Which of 11 crystals of space group Cm has a Young's modulus of 159.70 GPa, within 7.00 GPa? This is found by calculations with PET-OMat-S in UPET, one candidate at a time.

Earlier calculations give the following values of mean nearest-neighbour distance for the candidates.

| candidate | mean nearest-neighbour distance (Å) |
|---|---|
| AlInB4P3N3 | 1.78 |
| TiTaNb2O8 | 1.94 |
| Ti2Pt2SeS7 | 2.37 |
| Pb4Se5S3 | 2.78 |
| KBaAl2Au2 | 2.84 |
| TaNb2Co3 | 2.53 |
| Mg3Sn2PbSe3S3 | 2.76 |
| Si6Ge3Sn2C | 2.30 |
| Sc4GaInN6 | 2.09 |
| Mg2ZnHgTe4 | 2.76 |
| InB5P6 | 2.01 |

Among crystals of space group Cm, a larger mean nearest-neighbour distance has mostly been found together with a lower Young's modulus. The choice of candidates is guided by this.

A first calculation is made for Si6Ge3Sn2C. It gives 104.82 GPa. Too low a value is found. Next comes InB5P6, whose mean nearest-neighbour distance is smaller, at 2.01 Å. The result is 207.72 GPa. A linear estimate points to a mean nearest-neighbour distance of about 2.15 Å. Among the remaining crystals, Sc4GaInN6 is closest (2.09 Å). For it, 160.78 GPa is found. The crystal sought has therefore been found.